At which biaxial strain in the (0001) plane does CaMg2Bi2 (P-3m1) reach a density of 5.705 g/cm³, within 0.006 g/cm³? PBE+D3(BJ) calculations in SIESTA answer this. The calculations can be run at -0.5, 0, +0.5 and +1 % and at no other setting.

First, at +1 %, the result is 5.633 g/cm³.

Because stretching a crystal usually lowers its density, a value that is too low calls for +0.5 %. Result: 5.671 g/cm³.

The last two runs, joined by a straight line, point to about +0.05 %. At 0 %, the closest available, the result is 5.708 g/cm³.

This is within the tolerance of the target, so the search ends.